I look for a volume per atom of 9.628 Å³, within 0.600 Å³, among 14 crystals of three elements. The calculations are done with revTPSS in VASP, one crystal at a time. What I have to start with is the mean atomic mass of each candidate, listed below.

```
candidate	mean atomic mass (u)
Ga3InAs4 (P-43m)	77.96
SiGe5P8 (Pm)	45.64
Mg3TeO2 (P-3m1)	38.75
BaTaO3 (cubic perovskite)	73.26
TaNb7P8 (Fmm2)	67.44
ZrTaC2 (R-3m)	74.05
LiBO2 (P2_1/c)	12.44
LiCoO2 (R-3m)	24.47
LiAgSe (P4/nmm)	64.59
Fe3NiN (Pm-3m)	48.05
TaTl3Se4 (I-43m)	138.75
LiSbSe2 (Pmmn)	71.66
Li2InAg (F-43m)	59.14
Nb2VC3 (P-3m1)	45.46
```

Among crystals of three elements, a higher mean atomic mass has mostly gone with a larger volume per atom in earlier results, so I let that steer the search.

To begin, I calculate BaTaO3 and obtain a volume per atom of 13.764 Å³.

The result is too high. The next candidate should have a lower mean atomic mass, so I take Fe3NiN, with 48.05 u, and obtain 10.451 Å³.

A straight line through the last two results puts the target at a mean atomic mass of about 41.79 u. Of the crystals left, Mg3TeO2 comes nearest, at 38.75 u, and it gives 14.453 Å³.

This goes against the rule of thumb: Mg3TeO2 takes me further from the target. So the mean atomic mass is not the whole story, and I keep going. Since the value lies above the target, I choose a crystal with a lower mean atomic mass. This is LiBO2 (12.44 u), which gives 9.234 Å³.

The result lies within the tolerance of the target, which makes this the crystal I wanted.